Using SevenNet-l3i5 in SevenNet 0.13.0, we calculate the volume per atom of Si3GeSn2C4 (R3m) at several settings of the biaxial strain in the (001) plane, looking for the one that gives 14.85 Å³ within 0.03 Å³. Runs are available at 0, +1, +2 and +3 % and at no other settings.

Starting at 0 %, the calculation returns 14.65 Å³.

A value that is too low can be corrected with some basic physics: stretching a crystal usually gives it more volume. So we move to +2 %. This gives 15.06 Å³.

A straight line through the last two runs reaches the target at about +1.0 %. The nearest available setting is +1 %, which gives 14.86 Å³.

This is within the tolerance of the target, so the search ends here after three runs.